## The effective electron mass across crystals that contain phosphorus: a search for a set value

This search looks for a crystal with an effective electron mass of 0.337 mₑ, within 0.010 mₑ, among 13 crystals that contain phosphorus. Each candidate is calculated separately with PBEsol as implemented in the unnamed plane-wave code. The table below lists the band gap of each candidate, taken from earlier calculations.

```
candidate             band gap (eV)
Al2InSbP2 (P3m1)               0.51
GaIn4P5 (R3m)                  0.47
ZnSiP2 (P-4m2)                 0.69
Al2In3SbP4 (Cm)                0.76
Al4SbAs2P (P3m1)               0.49
Al6Ag2AsP3Te4 (Fmm2)           0.53
ZnSnAsP (I2_12_12_1)           0.31
Al3CuP2Te2 (P-4m2)             0.52
Al2Ga2SbAs2P (Cm)              0.52
Mg3P2 (Ia-3)                   1.47
Al3In2As2P3 (Cm)               0.97
B3PC6N2 (P1)                   1.60
SrCd2AsP (P4mm)                0.66
```

Earlier results for crystals that contain phosphorus show that those with a larger band gap mostly have a larger effective electron mass. This guides the choice of candidates. The first calculation, for Al4SbAs2P, gives 0.180 mₑ. Since the value falls short of the target, the search moves to a larger band gap and takes Al3In2As2P3 (0.97 eV). Its result is 0.335 mₑ. This lies within the tolerance, which identifies this crystal as the one sought.